Finding the biaxial strain in the (0001) plane at which ScZnAlO4 (R3m) reaches a target density

We sought the biaxial strain in the (0001) plane at which the density of ScZnAlO4 (R3m) reaches 4.44 g/cm³, within 0.01 g/cm³, using rigid-ion Morse calculations in LAMMPS 22 Jul 2025. Within this study, runs can be made at -1, 0, +1 and +2 % and at no other setting.

At 0 %, the initial calculation yields 4.48 g/cm³. At this stage the result was too high. It is known that stretching a crystal usually lowers its density, so +1 % was chosen next, giving 4.44 g/cm³. No further settings were tried, as this value falls within the tolerance. The search thus required two runs.